Finding a target maximum zone-centre phonon frequency without LO shift among crystals that contain tin

It is to be determined which of 11 crystals that contain tin reaches a maximum zone-centre phonon frequency without LO shift of 279.26 cm⁻¹, with a tolerance of 10.00 cm⁻¹. The calculations are run one candidate at a time in UPET, with PET-OMAD-S. For each candidate, the mean atomic mass is known beforehand. These values are listed here.

| candidate | structure | mean atomic mass (u) |
|---|---|---|
| Cs2SnI6 | Fm-3m | 127.3 |
| GaAgSnS4 | I-4 | 60.6 |
| SiSnP2 | I-42d | 52.2 |
| SnPbS4 | I-4 | 75.7 |
| TiSnN2 | R-3m | 48.6 |
| SnPb4Se5 | I4/mmm | 134.2 |
| Ca2CdSnS4 | P4/mmm | 54.9 |
| Ge3Sn | P-3m1 | 84.1 |
| ZnIn2SnN4 | Pm | 58.7 |
| TiSnSe4 | Imma | 80.4 |
| Si4Ge5Sn | Imm2 | 59.4 |

Previous calculations on crystals that contain tin mostly show a lower maximum zone-centre phonon frequency without LO shift for those with a higher mean atomic mass. The search was guided accordingly.

1. A first calculation for GaAgSnS4 yields 343.86 cm⁻¹.
2. Too high a value is found, so the search moves to a higher mean atomic mass. For SnPbS4, with 75.7 u, 329.53 cm⁻¹ is obtained.
3. The linear estimate from the last two results is a mean atomic mass of about 128.7 u. The remaining candidate nearest to that is Cs2SnI6, at 127.3 u, and it gave 159.87 cm⁻¹.
4. Following a straight line through the last two results, a mean atomic mass of about 91.0 u should fit. Ge3Sn, with 84.1 u, is the nearest remaining and gives 264.47 cm⁻¹.
5. Fitting a straight line to the last two results gives a mean atomic mass of about 78.0 u. So TiSnSe4 is next, at 80.4 u. Its result is 272.59 cm⁻¹.

This crystal is therefore the one that was sought, and the search ends after five runs.